I searched 13 crystals that contain germanium for one with a Debye temperature of 203.2 K, allowing 20.0 K either way. The Debye temperature of each candidate came from a separate PBEsol calculation in VASP.

Before starting, we already had the mean atomic mass for all candidates, given in the following table.

\begin{tabular}{lr}
\hline
candidate & mean atomic mass (u) \\
\hline
GeC (rock salt) & 42.3 \\
Ni4Si3Ge (R3) & 49.0 \\
SrGe2PbO6 (Fm-3m) & 53.6 \\
Si4GeC5 (I-4) & 24.5 \\
NiGe2 (fluorite) & 68.0 \\
HfGeO4 (Pmn2\_1) & 52.5 \\
Ca2HfGeO6 (Fm-3m) & 42.7 \\
TiNbGe2 (Cmmm) & 71.5 \\
Li2MoGeO6 (R-3) & 27.8 \\
GeSn2Se4 (C2/m) & 89.4 \\
K2GeF6 (P-3m1) & 29.4 \\
Ca3MgGe2 (Pn-3m) & 48.3 \\
SiGe (I-4m2) & 50.4 \\
\hline
\end{tabular}

Among crystals that contain germanium, a higher mean atomic mass has mostly gone with a lower Debye temperature in earlier results. I used that to guide the choice. The search begins with Ca3MgGe2. Its Debye temperature is 284.0 K. The value is too high. Going to a higher mean atomic mass leads to SrGe2PbO6 at 53.6 u, which gives 568.1 K. Against expectation, the result for SrGe2PbO6 is further from the target. The mean atomic mass is evidently not the whole story, so the search continues. A value that is too high calls for a higher mean atomic mass, so GeSn2Se4, whose mean atomic mass is 89.4 u, is calculated next, giving 190.0 K. This is close enough to the target of 203.2 K, so the search ends here, after three runs.